Reaching a chosen mean nearest-neighbour distance in Ta2W3 (Fmmm) by adjusting the strain along [100] under uniaxial stress

This work finds, by PBEsol calculations with VASP 6.6.1, the strain along [100] under uniaxial stress for which the mean nearest-neighbour distance of Ta2W3 (Fmmm) equals 2.7292 Å to within 0.0008 Å. Within this study, simulations are restricted to -2, -1, 0, +1 and +2 %.

We start at +2 % and obtain 2.7413 Å.

The value so far is too high. Since stretching a crystal usually moves its atoms apart, the next run uses 0 % and gives 2.7326 Å.

Next comes -1 %, the setting closest to the linear estimate of about -0.8 %. It gives 2.7287 Å.

Agreement with the target of 2.7292 Å is within the tolerance, which concludes the search after three runs.